**Searching films with (11-20) faces for a target ionisation energy**

The question here is which of 11 films with (11-20) faces has an ionisation energy of 4.7 eV, to within 0.1 eV. We calculate the ionisation energy for one candidate at a time with PBE in GPAW 26.7.0. From previous calculations, the band gap of each candidate is as follows.

| candidate | crystal structure | film | band gap (eV) |
|---|---|---|---|
| GeTe(11-20) | R3m | 8.5 Å | 0.7 |
| MgZnSe2(11-20) | R3m | 6.2 Å | 2.2 |
| AlGaInSb3(11-20) | P3m1 | 6.7 Å | 0.2 |
| LiMgH3(11-20) | R3c | 7.4 Å | 3.0 |
| Al3SbAs2(11-20) | P3m1 | 4.2 Å | 1.8 |
| NaAgBrCl(11-20) | R3m | 8.3 Å | 2.4 |
| ZnCdSe2(11-20) | P3m1 | 8.4 Å | 1.7 |
| Ge5Sn(11-20) | P3m1 | 8.4 Å, H-capped | 0.7 |
| SrMg2Bi2(11-20) | P-3m1 | 9.7 Å | 0.7 |
| CdPbSeS(11-20) | R3m | 6.2 Å | 2.0 |
| Cs2RbNaI4(11-20) | – | 11 Å, Na at the surface | 3.4 |

Earlier results for films with (11-20) faces show that those with a larger band gap mostly have a higher ionisation energy, which guides the choice.

1. For ZnCdSe2(11-20), the first candidate, the calculated ionisation energy is 5.8 eV.
2. This is above the target, so we move to a crystal with a smaller band gap, namely AlGaInSb3(11-20) (0.2 eV), which gives 4.7 eV.

This is the crystal we were looking for, so the search ends here.